For NiW (P4/mmm), which biaxial strain in the (001) plane brings the volume per atom to 13.09 Å³? We accept a result within 0.02 Å³. Calculations are done with PBE, using SIESTA 5.4.2. The available settings are -3.6, -2.4, -1.2 and 0 %. No other values can be run.

Starting at 0 % gives 13.47 Å³. The current result is too high. We know that stretching a crystal usually gives it more volume. So we move to -2.4 %. The result there is 13.23 Å³. The last two runs define a straight line. It meets the target at roughly -3.8 %. At -3.6 %, the nearest setting, we get 13.09 Å³. So -3.6 % is the answer. It gives 13.09 Å³, which meets the target of 13.09 Å³.

The table sums up the runs. The rows follow the order of calculation.

| strain (%) | volume per atom (Å³) |
|---|---|
| 0 | 13.47 |
| -2.4 | 13.23 |
| -3.6 | 13.09 |